Finding the biaxial strain in the (0001) plane that gives GaAs (wurtzite) a set volume per atom

The task was to find the biaxial strain in the (0001) plane that brought the volume per atom of GaAs (wurtzite) to 23.421 Å³, within 0.090 Å³. Calculations were done with PBE+D3(BJ) in GPAW 26.7.0. Runs were possible only at -2.4, -1.2, 0, +1.2 and +2.4 %.

At 0 %, the first result was 23.163 Å³. So far the value had been too low. As stretching a crystal usually gives it more volume, the search continued at +2.4 %, where the result was 24.070 Å³.

A straight line through the last two runs reached the target at about +0.7 %. The nearest available setting was +1.2 %, which gave 23.612 Å³. The search ended without a match. 0 % and +1.2 % were adjacent settings whose results bracketed 23.421 Å³, yet both fell outside the tolerance. +1.2 % came closest with 23.612 Å³. Linear interpolation put the target at roughly +0.7 %.